We are looking for a crystal among 12 crystals of space group R-3m whose Debye temperature is 683 K, give or take 20 K. Each candidate is calculated separately with PET-OMAD-S in UPET 0.3.1. Earlier calculations give the mean nearest-neighbour distance for each of the candidates, as listed below.

```
candidate	mean nearest-neighbour distance (Å)
SiGe3Sn2N8	1.97
Cu5Pt3	2.61
RbScSe2	2.88
TiTa2B6	1.97
CsBiSe2	3.10
TaV2B6	1.93
Ge2TeS	2.77
Zn4C3	2.02
NbPt	2.82
Y2ScGaN4	2.28
BaHgO2	2.14
LuTlSe2	2.91
```

Earlier results for crystals of space group R-3m show that those with a larger mean nearest-neighbour distance mostly have a lower Debye temperature. We use this to guide the choice.

For RbScSe2, the first crystal we try, the result is 261 K. We are below the target. The next crystal, BaHgO2, has a smaller mean nearest-neighbour distance (2.14 Å) and gives 165 K. The result for BaHgO2 breaks the rule of thumb, a reminder that the mean nearest-neighbour distance is not the only factor. The search continues. Since the result is too low, the next candidate should have a smaller mean nearest-neighbour distance. We take TaV2B6 (1.93 Å) and get 851 K. To bring the result down, we choose Zn4C3, whose mean nearest-neighbour distance of 2.02 Å is larger. Its result is 287 K. That is too low, so we move to a crystal with a smaller mean nearest-neighbour distance: SiGe3Sn2N8, at 1.97 Å. It gives 687 K. This is the one we were looking for, found after five runs.